## Which of the crystals that contain gallium has the wanted band gap

The task is to find, among 16 crystals that contain gallium, one with a band gap of 1.582 eV, give or take 0.060 eV. Each candidate is calculated in turn with PBE+rVV10L in VASP 6.6.1. The atomic positions and cells come from an earlier relaxation with PBEsol. Each candidate comes with a known mean atomic mass:

<table>
<tr><th>candidate</th><th>mean atomic mass (u)</th></tr>
<tr><td>Ga2InSb3 (C222)</td><td>103.3</td></tr>
<tr><td>GaIn3As4 (P3m1)</td><td>89.2</td></tr>
<tr><td>Sr3NbGaO7 (I4mm)</td><td>44.8</td></tr>
<tr><td>Al2GaInS5O (P1)</td><td>41.5</td></tr>
<tr><td>Zn2GaCuS4 (I-42m)</td><td>49.0</td></tr>
<tr><td>GaCuSe2 (I-42d)</td><td>72.8</td></tr>
<tr><td>AlGa2SbAs2 (Imm2)</td><td>73.0</td></tr>
<tr><td>TiGaSb (Fdd2)</td><td>79.8</td></tr>
<tr><td>Ga2In4As3P3 (Cm)</td><td>76.4</td></tr>
<tr><td>Ti2GaTlS6 (Pmm2)</td><td>56.2</td></tr>
<tr><td>Al3GaIn2N6 (Cm)</td><td>38.7</td></tr>
<tr><td>NbGaO4 (Cmmm)</td><td>37.8</td></tr>
<tr><td>GaMo4Se8 (F-43m)</td><td>83.5</td></tr>
<tr><td>SrGa2CdPd (P4/nmm)</td><td>89.2</td></tr>
<tr><td>Ga2In4SbAs2P3 (Cm)</td><td>80.3</td></tr>
<tr><td>ScTaGa2As2 (F222)</td><td>85.9</td></tr>
</table>

The choice of candidates draws on a trend seen in crystals that contain gallium. There, a higher mean atomic mass mostly goes with a smaller band gap.

Starting with AlGa2SbAs2, we get 0.420 eV. This is below the target. A candidate with a lower mean atomic mass should help, and NbGaO4 has one, at 37.8 u. Its result is 1.616 eV. That makes this crystal the answer. It took two runs to find it.